Biaxial strain in the (0001) plane required for a target density in In6As5N (P31m)

The question here is at which biaxial strain in the (0001) plane the density of In6As5N (P31m) reaches 5.690 g/cm³, within 0.020 g/cm³. Calculations with r2SCAN in VASP 6.6.1 are used to answer it. The available settings are limited to -2.4, -1.2, 0, +1.2 and +2.4 %, and no runs are possible between or beyond them.

At 0 %, the first calculation gives 5.772 g/cm³. So far the result is too high. It is known that stretching a crystal usually lowers its density, and this points to +1.2 % as the next setting. That run gives 5.676 g/cm³. With this result inside the tolerance, the search for 5.690 g/cm³ is complete after two runs.